We look for a crystal with an elastic constant C13 of 49.97 GPa, give or take 0.60 GPa, among 12 crystals of space group I-4m2 that contain sulfur. Each candidate is calculated in turn with PBE in VASP.

Earlier calculations provide the mean nearest-neighbour distance of every candidate, as summarized in the following table.

```
candidate   mean nearest-neighbour distance (Å)
Mg3Te2S                                   2.659
CdHg4S5                                   2.590
Cd3Te2S                                   2.735
ZnCd2S3                                   2.472
Zn3Te2S                                   2.542
MgZn2SeS2                                 2.411
MgCd4TeS4                                 2.578
Cd5Te2SeS2                                2.684
Zn5Te2SeS2                                2.485
Cd2HgSe2S                                 2.639
Mg3Se2S                                   2.536
Zn5TeS4                                   2.403
```

In crystals of space group I-4m2 that contain sulfur, as earlier results show, the elastic constant C13 mostly decreases as the mean nearest-neighbour distance becomes larger. This served as our guide in the search.

First we calculate Cd3Te2S and obtain 34.35 GPa.

The result is below the target. We therefore pick ZnCd2S3, whose mean nearest-neighbour distance is smaller at 2.472 Å, and obtain 50.37 GPa.

This is within the tolerance of the target value, so this crystal is the one we wanted and no further candidates need to be checked.